For Bi2TeSe2 (R-3m), the strain along [0001] under uniaxial stress is sought at which the density comes to 7.42 g/cm³, with a tolerance of 0.01 g/cm³. The runs are HSE06+D3 calculations performed in VASP. Runs can be performed at 0, +1.2, +2.4 and +3.6 % and at no other settings.

The search begins at 0 %, where the value is 7.56 g/cm³.
The current value is too high. It is known that stretching a crystal usually lowers its density. The search therefore moves to +2.4 %, which yields 7.42 g/cm³.
Since this is within the tolerance, the search terminates here, having required two runs.